# Matching a target maximum zone-centre phonon frequency without LO shift within crystals of space group P3m1

Goal: among 11 crystals of space group P3m1, find one whose maximum zone-centre phonon frequency without LO shift is 267.19 cm⁻¹, allowing 20.00 cm⁻¹ either way. We run r2SCAN in VASP 6.6.1 for one candidate at a time.

Here is the bulk modulus of each candidate, taken from earlier calculations.

```
candidate  bulk modulus (GPa)
GaBP2                  110.69
LaYO3                  132.68
Cd2TeSe                 44.82
AlIn2As3                63.09
HfWSi                  163.76
AlInSbP                 60.98
AlIn2Sb3                47.94
AlInSbN                 73.58
AlInSbAs                56.54
GaInSb2                 45.89
Al2InSb3                51.68
```

The choice is guided by a trend seen in earlier results for crystals of space group P3m1: the ones with a higher bulk modulus mostly have a higher maximum zone-centre phonon frequency without LO shift.

1. Our first calculation is for AlInSbP. The result is 408.89 cm⁻¹.
2. To bring the value down, we choose a crystal with a lower bulk modulus, namely Cd2TeSe (44.82 GPa). The result is 173.52 cm⁻¹.
3. From the last two results, a straight line suggests a bulk modulus of about 51.25 GPa. Among the remaining crystals, Al2InSb3 with 51.68 GPa is closest. It gives 323.04 cm⁻¹.
4. Too high, so the next candidate should have a lower bulk modulus. We take GaInSb2 (45.89 GPa) and get 205.83 cm⁻¹.
5. That is too low. The next candidate, AlIn2Sb3, has a higher bulk modulus (47.94 GPa) and gives 313.84 cm⁻¹.

We stopped here without a match. Going by the results so far and the rule we searched with, the crystal we want should have a bulk modulus between 45.89 GPa and 47.94 GPa, but none of the untried candidates falls in that range. The closest we got was AlIn2Sb3, at 313.84 cm⁻¹.